Selecting among crystals of space group R-3m by basal-plane lattice thermal conductivity at 300 K

The question to be answered is which of 16 crystals of space group R-3m has a basal-plane lattice thermal conductivity at 300 K of 12.8 W/(m K), within 2.0 W/(m K). The basal-plane lattice thermal conductivity at 300 K is calculated for one candidate at a time with PBEsol in VASP 6.6.1. Earlier calculations give the Debye temperature of the candidates, which is tabulated below.

| candidate | elastic Debye temperature (K) |
|---|---|
| Y2ScAlN4 | 674.64 |
| BaHgO2 | 155.86 |
| Zn2GaIn3O8 | 451.90 |
| CsScSe2 | 247.21 |
| MgSnN2 | 650.33 |
| K4ZnAs2 | 180.77 |
| Sr2AsBr | 217.40 |
| YTlTe2 | 182.50 |
| YSc2InN4 | 644.96 |
| Y2ScGaN4 | 551.32 |
| Y2ScInN4 | 584.79 |
| SiGe | 450.33 |
| SiGe5N8 | 831.94 |
| Mg2ZnCdO4 | 552.13 |
| NaInSe2 | 253.69 |
| LiInS2 | 365.93 |

For crystals of space group R-3m, earlier results indicate that the basal-plane lattice thermal conductivity at 300 K is mostly higher where the Debye temperature is higher. This trend is used in choosing the next candidate.

A first calculation is made for MgSnN2, giving 18.2 W/(m K). A value above the target calls for a crystal with a lower Debye temperature. The choice falls on Y2ScInN4 (584.79 K), which yields 9.6 W/(m K). A straight line through the last two results puts the target at a Debye temperature of about 609.18 K. Of the remaining candidates, YSc2InN4 comes nearest (644.96 K), and it gives 10.8 W/(m K). This crystal meets the target within the tolerance, and no further candidates are examined after three runs.